Target: a minimum direct gap of 1.02 eV, within 0.06 eV. Candidates: 11 single layers. Method: rVV10 in the unnamed code, one calculation per candidate. Each candidate's mean nearest-neighbour distance is available from earlier work, summarised here:

```
candidate	mean nearest-neighbour distance (Å)
HfSn3S8	2.60
Sn2O3	2.11
In2SeS	2.63
In2SiS3	2.40
SnS	2.62
SnSe	2.76
ScInTe3	2.86
ZnI2	2.66
WMoSe4	2.57
SnTe	2.96
Sb6Te4Se4S	2.95
```

The choice is guided by a trend seen earlier for single layers: those with a larger mean nearest-neighbour distance tend to have a smaller minimum direct gap.

Candidate one is WMoSe4, and it gives 1.42 eV.

That is too high, so a crystal with a larger mean nearest-neighbour distance is next: SnSe, whose mean nearest-neighbour distance is 2.76 Å. It gives 1.00 eV.

With 1.00 eV, the crystal SnSe meets the target. That took two runs in total.